Goal: find, among 9 films with (001) faces, one with an ionisation energy of 5.255 eV (±0.080 eV). Each candidate is calculated in turn with PBE in VASP. The crystal structures used here were relaxed with r2SCAN first.

Here are the candidates with their band gap, taken from earlier calculations:

| candidate | crystal structure | film | band gap (eV) |
|---|---|---|---|
| YSc4N5(001) | I4/m | 9.1 Å | 0.167 |
| Si(001) | diamond | 4.1 Å, H-capped | 2.286 |
| InI(001) | Cmcm | 9.3 Å | 1.812 |
| LuVO4(001) | I4_1/a | 8.2 Å | 2.569 |
| ZrHfO4(001) | P-42_1m | 12.9 Å | 3.584 |
| HfO2(001) | Pbca | 10.1 Å | 3.732 |
| Sc2TaNbO8(001) | Immm | 10.3 Å | 2.025 |
| SiO2(001) | rutile | 6.7 Å | 2.490 |
| ZrO2(001) | P2_1/c | 10.3 Å | 3.566 |

Going by past results for films with (001) faces, those with a larger band gap mostly show a higher ionisation energy, and the candidate is chosen accordingly.

The first candidate is HfO2(001), with an ionisation energy of 7.236 eV. Too high. A smaller band gap should help, so Sc2TaNbO8(001) (2.025 eV) comes next and yields 6.962 eV. Above the target. A smaller band gap is tried with YSc4N5(001) (0.167 eV), which gives 3.351 eV. Fell short. Next, InI(001), whose band gap is larger at 1.812 eV, gives 5.234 eV. It matches 5.255 eV, which ends the search after four runs.